# Selection among crystals that contain lead by band gap

Problem: from 11 crystals that contain lead, find a crystal with a band gap of 0.257 eV (tolerance 0.050 eV). The band gap is computed with PBEsol in GPAW 26.7.0 for one candidate at a time.

The following table gives the known mean atomic mass of every candidate.

```
candidate    structure  mean atomic mass (u)
HfPbSO2         P4/mmm                  89.9
Si5GePb2            Cm                  78.4
Zn4Pb4Te5S3       P3m1                 114.0
CaScPbBiO6       F-43m                  59.7
Tl2NiPbTe4       I-42m                 148.1
Cd3PbS4           Cmmm                  84.1
Pb6Te2SeS3        C2/m                 139.5
CaSn3Pb2O9        P4mm                  63.6
Ge5Pb3              Pm                 123.1
Si2SnPbO8         Pmmm                  42.5
SrCaSnPbO6         I-4                  55.0
```

For crystals that contain lead, earlier results suggest that a higher mean atomic mass usually comes with a smaller band gap, so the choice follows that trend.

The calculation for HfPbSO2, the first candidate, gives a band gap of 1.303 eV. Since the value exceeds the target, we turn to a crystal with a higher mean atomic mass, Pb6Te2SeS3 (139.5 u). Its result is 0.248 eV. The search ends here after two runs: this crystal meets the target.